Our goal is a longitudinal speed of sound of 5.5 km/s, within 0.1 km/s, among 11 crystals that contain magnesium. We run rigid-ion Morse in LAMMPS on one candidate at a time. We start from the volume per atom of each candidate, which earlier calculations provide. The table shows the values.

| candidate | structure | volume per atom (Å³) |
|---|---|---|
| MgCo2O3 | Imm2 | 12.049 |
| MgSiO3 | R3c | 8.896 |
| MgO | rock salt | 9.530 |
| Mg2GeO4 | P-3m1 | 11.402 |
| Mg3Co5O8 | P3m1 | 12.012 |
| Mg2Zn2SiSnO8 | Imm2 | 10.627 |
| Mg6ZnO7 | C2/m | 9.459 |
| Mg3ZnO4 | P4/mmm | 9.410 |
| MgSnO3 | R-3 | 11.453 |
| Mg3ZnO4 | Cmmm | 9.407 |
| BaMgMnO3 | Imm2 | 13.956 |

We can use a trend from earlier results here. For crystals that contain magnesium, those with a larger volume per atom mostly have a lower longitudinal speed of sound.

Our first candidate, Mg6ZnO7, gives a longitudinal speed of sound of 8.7 km/s. We are above the target. The next crystal, BaMgMnO3, has a larger volume per atom (13.956 Å³) and gives 5.5 km/s. This crystal meets the target of 5.5 km/s within the tolerance, so we stop after two runs.